The aim is to locate the pressure for which the volume per atom of TaAl3 (I4/mmm) comes to 14.4 Å³ within 0.1 Å³, using CHGNet 0.3.0 in the chgnet package. Runs are only possible at 0, 4, 8 and 16 GPa, so the answer has to come from one of those settings.

Starting at 0 GPa, the calculation yields 16.0 Å³. Because pressure lowers the volume per atom, a result that is too high points toward 8 GPa. Running that setting gives 15.0 Å³.

Following a linear estimate based on the last two runs, the target lies near 12.8 GPa. The nearest available choice, 16 GPa, gives 14.4 Å³. That falls within the tolerance, so no further runs are needed.